**Selecting a crystal from single layers that contain sulfur by its electron affinity**

Among 14 single layers that contain sulfur, the workflow searches for one with an electron affinity of 3.91 eV within 0.08 eV. The electron affinity is obtained from r2SCAN calculations in VASP 6.6.1, one candidate at a time. The calculations start from structures that were relaxed earlier with PBE.

The table below lists the band gap of each candidate, taken from earlier calculations.

```
candidate      band gap (eV)
Ga3Se2S                  2.4
Zr2SnS6                  1.0
In3Se2S                  1.9
HfTiSe3S                 0.2
Cr3CoS4Br4               0.6
BiSb3Te2Se2S2            1.1
Hf6TeSe10S               0.8
Bi2Te2S                  1.2
As4SeS5                  2.5
Al3Se2S                  2.3
PtSnS4                   1.5
ZrHfTeSeS2               0.3
MgSbS3                   1.8
Ge2Sb2S5                 0.8
```

In earlier results for single layers that contain sulfur, the electron affinity mostly falls as the band gap rises, so that a larger band gap goes with a smaller electron affinity. The candidates are chosen accordingly.

The first calculation is for Zr2SnS6. Its electron affinity comes out as 5.95 eV.

To bring the value down, the next candidate should have a larger band gap. The choice is As4SeS5, at 2.5 eV, which gives 3.68 eV.

By a straight line through the two latest results, the target lies near a band gap of 2.3 eV. So next is Al3Se2S, at 2.3 eV: 3.86 eV.

This value matches 3.91 eV within the tolerance, so this crystal is the one that was looked for.